Which of 10 crystals of four elements has a formation energy of -0.855 eV/atom, within 0.100 eV/atom? Candidates are calculated one at a time with r2SCAN in GPAW.

The table below collects the volume per atom of each candidate, known from previous calculations.

| candidate | volume per atom (Å³) |
|---|---|
| ScInBN3 (P-3m1) | 12.71 |
| TaSiSnC (Pmm2) | 16.89 |
| TiAl9Ni2Pt3 (R3) | 15.78 |
| HfAl2PbO6 (P4/mmm) | 10.17 |
| Hf2Ti2CN3 (Cm) | 10.83 |
| CdSnTeS (R3m) | 26.29 |
| ZnCdSeS (P3m1) | 23.90 |
| Hf2TiSnO8 (I-42m) | 10.88 |
| LaYAl2O6 (I-42m) | 10.56 |
| NbCoIrRu (Pmmm) | 13.79 |

Earlier results for crystals of four elements show that those with a larger volume per atom mostly have a higher formation energy. This guides the choice among the candidates.

First candidate: CdSnTeS, with a formation energy of -0.404 eV/atom.

The result lies above the target, so the search moves to a smaller volume per atom. ZnCdSeS, at 23.90 Å³, gives -0.819 eV/atom.

That matches the target within tolerance, and the search ends with this crystal.